### Search over biaxial strain in the plane normal to [001] for a target band gap in NaCl (rock salt)

This section determines the biaxial strain in the plane normal to [001] required for NaCl (rock salt) to reach a band gap of 4.89 eV within 0.01 eV. All runs were performed in the unnamed code at the PBEsol level. The runs are restricted to the settings -3, -2.5, -2, -1, -0.5, 0, +1, +2 and +2.5 %.

The first setting tested was 0 %, giving 5.01 eV.

A value above the target was obtained, and one run alone gives no direction, so +1 % was tried next, with the result 4.95 eV.

A straight line through the last two runs reaches the target at about +2.00 %. The nearest available setting, +2 %, gave 4.89 eV.

The required value of 4.89 eV is reproduced within the tolerance. No further settings were tried.